I ask which of 15 sheets that contain cadmium has an ionisation energy of 6.49 eV, within 0.08 eV, and calculate the ionisation energy one candidate at a time with PBE in CP2K 2026.2. For each candidate, earlier calculations provide the mean nearest-neighbour distance, which I list below.

```json
[
  {"candidate": "CdSiCl6", "mean nearest-neighbour distance (Å)": 2.3011},
  {"candidate": "CdBr2", "mean nearest-neighbour distance (Å)": 2.8399},
  {"candidate": "CdI2", "mean nearest-neighbour distance (Å)": 3.0441},
  {"candidate": "SrCa3Cd4Br16", "mean nearest-neighbour distance (Å)": 2.8548},
  {"candidate": "CdGeI4", "mean nearest-neighbour distance (Å)": 3.0460},
  {"candidate": "CdGeCl6", "mean nearest-neighbour distance (Å)": 2.3904},
  {"candidate": "CdF2", "mean nearest-neighbour distance (Å)": 2.2896},
  {"candidate": "CdSnCl6", "mean nearest-neighbour distance (Å)": 2.5267},
  {"candidate": "SrCdBr4", "mean nearest-neighbour distance (Å)": 2.8786},
  {"candidate": "CdPbBr4", "mean nearest-neighbour distance (Å)": 2.8757},
  {"candidate": "Cd2Br3Cl", "mean nearest-neighbour distance (Å)": 2.7695},
  {"candidate": "TiCdCl6", "mean nearest-neighbour distance (Å)": 2.4071},
  {"candidate": "CdSnI4", "mean nearest-neighbour distance (Å)": 3.0851},
  {"candidate": "CdHgBr4", "mean nearest-neighbour distance (Å)": 2.8486},
  {"candidate": "Cd2I3Cl", "mean nearest-neighbour distance (Å)": 2.9112}
]
```

Among sheets that contain cadmium, a larger mean nearest-neighbour distance has mostly gone with a lower ionisation energy in earlier results, and I rely on this to choose among the candidates.

1. The first candidate is CdGeI4, for which I obtain 6.19 eV.
2. With the result below the target, I move to Cd2I3Cl, whose mean nearest-neighbour distance of 2.9112 Å is smaller. The calculation gives 6.52 eV.

This crystal matches the target of 6.49 eV within the tolerance, so it is the one I was looking for. The search took two runs.